Finding the share of Al replaced by Ga at which LiAlO2 (R3m) reaches a target band gap

The question addressed is which share of Al replaced by Ga gives LiAlO2 (R3m) a band gap of 4.9 eV to within 0.1 eV. The answer comes from a series of evGW@r2SCAN calculations in VASP 6.6.1. These calculations start from structures relaxed in a preceding step with r2SCAN. The available settings are 0, 33.3, 66.7 and 100 %, and runs at any other setting are not possible.

Starting at 66.7 %, the workflow obtains 4.3 eV.

The value lies below the target. Since one run alone does not reveal the direction, a second run is made at 100 %, which gives 3.9 eV.

Reversing the direction of the previous step, which proved wrong, the run at 0 % yields 5.5 eV.

A linear estimate based on the last two runs gives about 37 %, and the run at the nearest available setting, 33.3 %, results in 4.9 eV.

With this, the target of 4.9 eV is met within the tolerance, and no further runs are needed.